**On the density of crystals of four elements and the search for a target value**

The aim is to find, among 12 crystals of four elements, a crystal whose density equals 7.050 g/cm³ to within 0.200 g/cm³. Candidates are evaluated successively by rev-vdW-DF2 calculations with VASP.

For every candidate, the mean atomic mass is available beforehand and is summarized in the table.

| candidate | mean atomic mass (u) |
|---|---|
| CuMoP2S6 (C2) | 41 |
| WPbSe2S2 (P3m1) | 102 |
| Mg2SiSnN4 (I-4) | 31 |
| CuGeSeS (Pmn2_1) | 62 |
| Ga4TeSe2S (Cm) | 75 |
| GaAgTeSe (Cm) | 96 |
| TiPtMoSe6 (R3) | 90 |
| ZrSi4Ge2C3 (R3m) | 38 |
| Na2La2BiCl5 (I4/mmm) | 71 |
| Ta5Ge3Sn3C5 (P3m1) | 96 |
| Ba2Ge2Se3S3 (C2/m) | 75 |
| VSnPbC (P3m1) | 97 |

The choice of the next candidate is informed by earlier results for crystals of four elements, in which the density tends to be higher where the mean atomic mass is higher.

For the first candidate, WPbSe2S2, the calculation yields 7.552 g/cm³. This result is too high, so a crystal with a lower mean atomic mass is chosen next: GaAgTeSe, with a mean atomic mass of 96 u. It gives 6.916 g/cm³. Accordingly, this is the crystal in question, and the search ends here.